**Search over biaxial strain in the (0001) plane for a wanted volume per atom of WMoTeS3 (P3m1)**

The question was at which biaxial strain in the (0001) plane the volume per atom of WMoTeS3 (P3m1) reaches 17.32 Å³, within 0.08 Å³. It was answered by calculations with PET-OMAD-S+D3(BJ) in UPET. The answer has to be looked for among -3, -1.5, 0 and +1.5 %, since runs are possible at these settings only.

First, a run at 0 % was made, giving 17.91 Å³. Because the result so far was too high and stretching a crystal usually gives it more volume, -3 % was chosen next. It gave 17.14 Å³.

Between -3 % and 0 % the target is passed, so the next run was placed at -1.5 %, which gave 17.52 Å³. No setting was found that meets the tolerance. The target of 17.32 Å³ lies between the results for the neighbouring settings -3 % and -1.5 %, but neither is close enough. The closest is -3 %, with 17.14 Å³. A straight line between the two results reaches the target at about -2.3 %.

All runs described above are listed below in the order in which they were made.

| strain (%) | volume per atom (Å³) |
|---|---|
| 0 | 17.91 |
| -3 | 17.14 |
| -1.5 | 17.52 |